The question is at which biaxial strain in the (001) plane the volume per atom of AlInSbAs (Pmm2) reaches 29.37 Å³, within 0.03 Å³. I answered it with PBE calculations in VASP. For this one, runs can be done at -1, -0.5, 0, +0.5 and +1 % and nowhere in between.

Starting at 0 %, the run gives 29.66 Å³. The value so far is too high. Since stretching a crystal usually gives it more volume, the next setting to try is -0.5 %, and that gives 29.51 Å³. From the last two results, a straight line hits the target at roughly -0.97 %. The nearest setting, -1 %, gives 29.36 Å³. That meets the target within the tolerance, and the search ends here.